The question is which of 9 crystals of three elements has a volume per atom of 19.0 Å³, within 0.4 Å³. I calculated the volume per atom for one candidate at a time, with r2SCAN+rVV10 in the unnamed code. Each candidate's mean atomic mass is already available. I list them below.

| candidate | structure | mean atomic mass (u) |
|---|---|---|
| Cs2Sn2O3 | R-3m | 78.75 |
| NbMo3S8 | Imm2 | 53.10 |
| NiIrSn4 | P4/mmm | 120.96 |
| TiFe2Si | Heusler | 46.91 |
| ScPdSi | P-62m | 59.82 |
| V2CoO4 | spinel | 32.12 |
| LuMnRh2 | Heusler | 108.93 |
| Ti2CS2 | I4/mmm | 34.37 |
| InNiSn | I4/mmm | 97.41 |

Earlier results for crystals of three elements show that those with a higher mean atomic mass mostly have a larger volume per atom. I used that to choose among the candidates.

The first candidate is Ti2CS2. Its volume per atom comes out as 17.7 Å³. The result is below the target. I moved to a crystal with a higher mean atomic mass, TiFe2Si with 46.91 u. It comes out at 11.2 Å³. With TiFe2Si, the rule of thumb failed. Other factors besides mean atomic mass matter here. A crystal with a higher mean atomic mass is required, as the last value is too low. InNiSn, whose mean atomic mass is 97.41 u, yields 19.1 Å³. That settles it, after three runs in total.